## Matching a target minimum direct gap within a set of crystals of space group Pm

Out of 10 crystals of space group Pm, which one has a minimum direct gap of 0.29 eV, to within 0.05 eV? I calculated the candidates one by one with rev-vdW-DF2 in Quantum ESPRESSO 7.5. For each candidate, the known mean atomic mass is given in the following table.

```
candidate     mean atomic mass (u)
MgGeTe3                       95.9
Sn3Pb5TeSe7                  129.5
Zn5Sn3TeSe7                   85.2
Ge2Sn2TeSe2S                  87.5
WMo3Se4S4                     76.3
Mo4Te7Se                     113.0
Bi3SbTe6                     151.4
Ge4S3O                        50.3
WMo3Te6Se2                   116.3
SnPb7Se6S2                   131.7
```

Among crystals of space group Pm, the earlier results show a trend: a higher mean atomic mass mostly comes with a smaller minimum direct gap. This tells us where to look. First up is SnPb7Se6S2, and its minimum direct gap is 0.20 eV. That is too low, so the next candidate should have a lower mean atomic mass: WMo3Te6Se2, with 116.3 u. It gives 0.81 eV. A linear estimate based on the last two results points to a mean atomic mass of around 129.4 u. I took Sn3Pb5TeSe7, whose mean atomic mass of 129.5 u is closest, and got 0.25 eV. With this result the crystal counts as a match for 0.29 eV, and no further candidates need to be checked.